To find the pressure at which InAlSb2 (R3m) has a lattice parameter c of 22.046 Å (within 0.020 Å), I did a series of PBE runs with CP2K 2026.2. The calculations can only be run at 0, 0.5, 1, 1.5 and 2 GPa.

At 0 GPa, the starting point, the result was 22.348 Å. Because pressure usually shortens the lattice parameters, a value that is too high tells you which side of the range to search. I therefore went to 1 GPa and got 22.184 Å. A straight line through the last two runs reaches the target at about 1.84 GPa. The nearest available setting is 2 GPa, which gave 22.037 Å. That falls within the tolerance, so no further runs were needed.